Search over biaxial strain in the (001) plane for a target density in Ga4As3P (Amm2)

The aim is to find the biaxial strain in the (001) plane for which Ga4As3P (Amm2) has a density of 5.019 g/cm³, with a tolerance of 0.020 g/cm³. Each run is a calculation with r2SCAN in the unnamed plane-wave code. Keep in mind that runs exist for -3, -1.5, 0, +1.5 and +3 % only.

A first calculation at -3 % yields 5.207 g/cm³. The value so far is too high. Since stretching a crystal usually lowers its density, the next run moves to -1.5 %, which gives 5.113 g/cm³.

A straight line through the last two runs reaches the target at about 0.0 %. The nearest setting available is 0 %, which gives 5.023 g/cm³. That is close enough to the target of 5.019 g/cm³, and the search ends after three runs.